The aim is to find, among 8 crystals of space group I4/mmm, a crystal with a transverse speed of sound of 6.13 km/s, to within 0.10 km/s. Each candidate is calculated in turn with PBE in VASP 6.6.1.

Below, I list the known mean atomic mass of every candidate.

```
candidate	mean atomic mass (u)
Sn	119
TiAl2	34
TaNb2	122
TiAl3	32
Sc2AlN3	26
HfAl3	65
ZrAl3	43
TiNb2N3	46
```

I rely on a trend from earlier results for crystals of space group I4/mmm: those whose mean atomic mass is higher mostly have a transverse speed of sound that is lower. The first candidate is ZrAl3, and its transverse speed of sound comes out as 4.54 km/s. Too low. I pick TiAl3, with a lower mean atomic mass of 32 u, and get 5.10 km/s. Below the target, so the next candidate should have a lower mean atomic mass. Sc2AlN3, at 26 u, gives 6.13 km/s. That puts it within the tolerance of the target, so this is the crystal sought, found after three runs.